Which of 16 crystals of space group R3m that contain carbon has a Debye temperature of 354.17 K, within 20.00 K? Calculations with MACE-MPA-0 in MACE 0.3.16 are run for one candidate at a time.

For each candidate, earlier calculations provide the volume per atom. They are summarised below.

| candidate | volume per atom (Å³) |
|---|---|
| Si9C | 18.53 |
| Si7GeC8 | 10.76 |
| HfWMoC2 | 12.54 |
| HfMoCN | 11.03 |
| Zr3Ta4C7 | 11.92 |
| Si6SnC | 18.91 |
| WGeC2 | 12.44 |
| Hf4TiCN4 | 11.42 |
| Ge2PbC | 21.12 |
| HfAlWC | 15.02 |
| HfTiWC2 | 12.45 |
| TiCrC | 10.96 |
| NbVCS | 12.85 |
| NbCrSiC | 12.45 |
| ZrHf4C4N | 12.48 |
| CuTeCN | 23.89 |

In crystals of space group R3m that contain carbon, the Debye temperature and the volume per atom have mostly varied in opposite directions in earlier results. The search relies on this tendency when choosing candidates.

First, HfMoCN is examined. Its Debye temperature is 474.50 K. Since the result is too high, a candidate with a larger volume per atom is chosen. NbVCS has a volume per atom of 12.85 Å³ and gives 469.96 K. This result is too high. A crystal with a larger volume per atom is taken next. This is HfAlWC, with a volume per atom of 15.02 Å³, and it gives 354.22 K. It meets the target of 354.17 K within the tolerance. The search ends after three runs.